Determination of the thickness of a film with (100) faces giving a set mean nearest-neighbour distance for NiCu3Ag2 (C2/m)

Question: at which thickness of a film with (100) faces does the mean nearest-neighbour distance of NiCu3Ag2 (C2/m) reach 2.5269 Å, within 0.0020 Å? Answered by calculations with PBEsol in GPAW 26.7.0. Given: calculations can be carried out at 4, 8, 11.9 and 15.9 Å and at no intermediate or further setting.

Run 1 (15.9 Å): 2.5541 Å. Since the first run already sat at an end of the range and came out too high, every remaining candidate lies on one side of it. Next: 11.9 Å. Result: 2.5457 Å. The step helped but fell short. Going further, to 4 Å, gives 2.5165 Å. Target bracketed by 4 Å and 11.9 Å. Next: 8 Å, giving 2.5268 Å. This is within the tolerance, and the search ends.